Pressure as a handle on the lattice parameter b of Zr2HfTiO8 (Pmm2)

The task is to find the pressure that brings the lattice parameter b of Zr2HfTiO8 (Pmm2) to 5.040 Å, within 0.004 Å, using CHGNet 0.3.0 in the chgnet package. The runs available to us cover 0, 3, 6 and 12 GPa, and nothing in between.

Our first run is at 0 GPa, and it returns 5.061 Å.

Here is the reasoning. The value is too high, and pressure usually shortens the lattice parameters. Following that, we pick 3 GPa and get 5.039 Å. That is within the tolerance, so we stop.